At which share of Sc replaced by Al does ScN (rock salt) reach a Debye temperature of 946.78 K, within 10.00 K? This is determined by calculations with PBEsol in Quantum ESPRESSO. Calculations are available only at 0, 25, 50, 75 and 100 %.

The first run, at 50 %, gives 996.77 K. Above target, direction unknown. Next run at 100 %: 1203.29 K.

Since the last step went the wrong way, 0 % is tried on the other side. Result: 908.06 K. Between 0 % and 50 % lies the target. The intermediate setting 25 % gives 943.17 K. With 943.17 K at 25 %, the target of 946.78 K is met after four runs.